Our target is a transverse strain of 0.058 % for Li4Fe3CoO8 (R-3m), within 0.010 %, and the setting to vary is the strain along [0001] under uniaxial stress. Each run is a PET-OMat-S calculation in UPET 0.3.1. The choice is limited, as the calculations can be carried out only at -1, -0.5, +0.5 and +1 %.

A first calculation at +1 % comes out at -0.106 %. So far the value is too low. Since a crystal that is stretched in one direction usually shrinks across it, the next setting to try is -0.5 %, which gives 0.063 %. That is within the tolerance, so the search stops here.